The goal is a density of 4.843 g/cm³, within 0.300 g/cm³. The candidates are 10 crystals that contain nitrogen. We calculate them one after the other with revPBE, using VASP.

Below is the mean atomic mass of each candidate. These values are already known.

```
candidate,mean atomic mass (u)
GaAl3N4 (Pm-3m),25.8
TaVN2 (Pmm2),65.0
Zr3Si3N8 (R-3m),33.6
ZrNbN2 (P4/mmm),53.0
Mg2MoN2F (P-6m2),31.9
ZrHf3N4 (Pm-3m),85.3
TaWMo2N2 (P4mm),97.5
Hf3TiN4 (Pm-3m),79.9
ScN (rock salt),29.5
InN (wurtzite),64.4
```

Among crystals that contain nitrogen, the density is mostly higher where the mean atomic mass is higher. This is known from earlier results. We choose candidates with it in mind. Candidate 1 is TaWMo2N2. We get a density of 13.063 g/cm³. The result is too high. Next comes a crystal with a lower mean atomic mass. We take Zr3Si3N8 (33.6 u) and get 4.972 g/cm³. The search ends here, after two runs. This is the crystal we looked for.